Among 10 crystals that contain strontium, we look for one that reaches a band gap of 4.320 eV, within 0.200 eV, calculating each candidate with LDA (VWN) in FLEUR. Before these calculations, the crystal structures were relaxed with r2SCAN.

The following table shows the mean atomic mass, known in advance for every candidate.

| candidate | structure | mean atomic mass (u) |
|---|---|---|
| SrHF | half-Heusler | 36 |
| SrMg2InGe | I4mm | 65 |
| Sr2TaFeO6 | P4/mmm | 51 |
| SrCaZr2O6 | P4/mmm | 41 |
| SrMg2ZnIn | I4mm | 63 |
| BaSrHfGeO6 | F-43m | 57 |
| SrTi2PbO6 | P4/mmm | 49 |
| SrCu2Sb2 | P4/nmm | 92 |
| SrHfAl2O6 | P4/mmm | 42 |
| SrF2 | fluorite | 42 |

Earlier results for crystals that contain strontium guide the search. In these crystals, the band gap is mostly smaller when the mean atomic mass is higher. A first calculation for SrCu2Sb2 yields 0.000 eV. The value falls short, so the search moves to a lower mean atomic mass. BaSrHfGeO6, at 57 u, returns 4.199 eV. That matches the target of 4.320 eV, and the search stops after two runs.